The task for CsCl (CsCl type) is to find the pressure that brings its change in volume per atom to −11.061 %, within 0.600 %, using PBEsol calculations in VASP. Runs can be done at 1.5, 3, 4.5 and 6 GPa only.

A first run is made at 6 GPa and gives −17.539 %. With the starting run at the edge of the range and its value too low, all remaining candidates lie on one side. Result for 3 GPa: −11.125 %. This meets the tolerance. Search finished.